Our target is a mean nearest-neighbour distance of 2.55 Å, within 0.03 Å, among 14 crystals that contain gallium. The mean nearest-neighbour distance is calculated one crystal at a time with PBEsol in VASP.

Here are the candidates with their known mean atomic mass:

| candidate | mean atomic mass (u) |
|---|---|
| GaInAsP (P222_1) | 72.61 |
| Ga3In3Sb3AsP2 (Pm) | 87.98 |
| Ga4As2BrCl (Pm) | 68.01 |
| LuYGa2O6 (Imm2) | 49.93 |
| Al4Ga4SbAs7 (Pm) | 64.56 |
| AlGaIn4Sb6 (Pm) | 107.21 |
| Na3Ga2In3N6 (P-6) | 45.49 |
| Al2Ga4AsP5 (Cm) | 46.89 |
| AlGaIn2O6 (P-6m2) | 42.23 |
| AlGa3Sb2As2 (Cm) | 78.69 |
| Al3GaIn6B2Sb12 (P1) | 96.76 |
| La2GaPd2As (Imm2) | 105.88 |
| Ga3SbP4 (R3m) | 56.85 |
| HfGa2 (P6/mmm) | 105.98 |

Earlier results for crystals that contain gallium show that those with a higher mean atomic mass mostly have a larger mean nearest-neighbour distance. We use this to guide the choice.

Our first calculation, for LuYGa2O6, gives 2.01 Å. The value is too low. Going to a higher mean atomic mass, the next candidate is La2GaPd2As at 105.88 u, giving 2.71 Å. A straight line through the last two results puts the target at a mean atomic mass of about 93.09 u. Of those left, Al3GaIn6B2Sb12 comes nearest (96.76 u), and it gives 2.56 Å. That is within the tolerance, so the search is over.